The goal was to find, among 10 crystals of space group C2/c, a crystal with a formation energy of −0.82 eV/atom, give or take 0.10 eV/atom. Candidates were calculated one by one with PBEsol in VASP.

For each candidate, the mean nearest-neighbour distance was known from previous calculations. These values are collected in the following table.

```
candidate  mean nearest-neighbour distance (Å)
KVSe2                                     2.61
Mg2SeS                                    2.61
Pb3Te2Se                                  3.11
Sr2MnO3                                   2.14
Ca2InPd2                                  2.81
Zr3HfO8                                   2.07
NaGaGe2O6                                 1.83
Al2SiO5                                   1.79
MoP4                                      2.24
TiTa2W                                    2.79
```

Earlier results for crystals of space group C2/c showed that those with a larger mean nearest-neighbour distance mostly had a higher formation energy, and this guided the choice. Ca2InPd2 was calculated first. Its formation energy came to −0.71 eV/atom. Too high, and the search moved to a smaller mean nearest-neighbour distance, choosing TiTa2W (2.79 Å), which gave 0.00 eV/atom. The result for TiTa2W moved away from the target, against the rule of thumb, so the mean nearest-neighbour distance was not all that counted. The search went on. Since the value was above the target, KVSe2 was tried next, with a smaller mean nearest-neighbour distance of 2.61 Å. The result was −0.87 eV/atom. This crystal met the target, and the search ended there.